### Searching among crystals that contain phosphorus for a target shear modulus

Among 12 crystals that contain phosphorus, we look for a shear modulus of 138.76 GPa, allowing a tolerance of 5.00 GPa. The shear modulus is computed with PET-MAD-S 1.6 in UPET, one candidate at a time.

The volume per atom of each candidate is known from earlier calculations and is listed in the following table.

```
candidate,volume per atom (Å³)
TaNbAsP (Cm),16.66
NbVPC (P-6m2),12.40
Mg3AsP (Cmme),22.40
Ga3Sb2P (Imm2),25.69
In4P3N (P-43m),22.78
Mg2PI (P3m1),25.17
AlInSbP (Pm),27.28
Al5InAs3P3 (Cm),22.53
Cu3AsP (Pmm2),16.01
In4BiSbP2 (Cm),30.83
Y2PF3 (Cmmm),24.01
B5As2P3 (C2),12.42
```

In crystals that contain phosphorus, as earlier results show, those with a larger volume per atom mostly have a lower shear modulus. The search is directed accordingly.

1. Starting with AlInSbP, we obtain a shear modulus of 28.12 GPa.
2. This is too low, so a crystal with a smaller volume per atom comes next: NbVPC, whose volume per atom is 12.40 Å³. It gives 142.75 GPa.

The search thus ends with this crystal, which meets the target within the tolerance.